At which biaxial strain in the (001) plane does the maximum zone-centre phonon frequency without LO shift of ZrHf3O8 (I-42m) reach 698.5 cm⁻¹, within 3.0 cm⁻¹? Calculations with r2SCAN in the unnamed code answer this. Runs could be performed at -2, -1, 0, +1 and +2 % and at no other settings.

Starting at -1 %, the value obtained is 735.5 cm⁻¹. With the result too high and no direction yet known, a second run is made at -2 %, giving 753.3 cm⁻¹. The last two runs, joined by a straight line, point to about +1.1 %. The closest available setting, +1 %, gives 700.5 cm⁻¹. Since this is within the tolerance of the target value, the search was complete after three runs.